# Biaxial strain in the (0001) plane as a route to a target strain normal to the plane in SiO2 (P3_121)

For SiO2 (P3_121), the aim is a strain normal to the plane of 0.47 %, within 0.05 %, and the biaxial strain in the (0001) plane needed for it is sought through calculations with PET-OMAD-S in UPET 0.3.1. Runs could be performed at -2.4, -1.2, +1.2 and +2.4 % and at no other settings.

Starting at +1.2 %, the value obtained is −0.29 %. The value so far was too low. Since a crystal that is stretched in a plane usually gets thinner across it, the next run moved to −1.2 %, which gave 0.25 %. Drawing a straight line through the last two results puts the target near −2.2 %, so the next run is at −2.4 %, the closest setting available. It gives 0.50 %. The result falls within the tolerance, which concluded the search.